Using r2SCAN in VASP, we look for the biaxial strain in the (100) plane at which ZrHfO4 (Pc) reaches a band gap of 4.34 eV, allowing 0.01 eV either way. These calculations start from structures that had already been relaxed with LDA. The available settings are -2, -1, 0, +1 and +2 %, and no others can be run.

Starting at 0 %, we get 4.37 eV. The value is too high, but one run does not show the direction. We try −2 % next and get 4.49 eV.

Wrong direction. We go to the other side instead, at +2 %, and get 4.29 eV. A straight line through the last two runs reaches the target at about +1.0 %. The nearest available setting is +1 %, which gives 4.34 eV. That lands within the tolerance, so we are done after four runs.

Here are all the runs described above, in the order we did them:

<table>
<tr><th>strain (%)</th><th>band gap (eV)</th></tr>
<tr><td>0</td><td>4.37</td></tr>
<tr><td>−2</td><td>4.49</td></tr>
<tr><td>2</td><td>4.29</td></tr>
<tr><td>1</td><td>4.34</td></tr>
</table>